For Rb5ICl4 (P4/mmm), the task is to find the pressure at which the minimum direct gap equals 4.10 eV to within 0.02 eV. The runs below are PBE calculations done in CP2K. Calculations are available at 0, 0.5, 1 and 1.5 GPa and at no other settings.

The search begins with a run at 1.5 GPa, which gives 4.18 eV. The first run used a setting at one end of the range, and its value came out too high. Only settings on one side remain, so the next run uses 1 GPa. It gives 4.10 eV. Since this is close enough to 4.10 eV, the search is complete.